## Finding the strain along [1-100] under uniaxial stress that gives WMoSe2S2 (P-3m1) its wanted volume per atom

At which strain along [1-100] under uniaxial stress does the volume per atom of WMoSe2S2 (P-3m1) reach 19.18 Å³, within 0.01 Å³? Calculations with PET-MAD-S 1.6+D3(BJ) in UPET answer this. The available runs use -1, -0.5, 0, +0.5 and +1 %, and nothing lies in between.

The first run, at 0 %, gives 19.23 Å³. At this point the value is too high. The next run uses −0.5 %, because stretching a crystal usually gives it more volume, and it gives 19.18 Å³. With this value inside the tolerance, no further run is needed.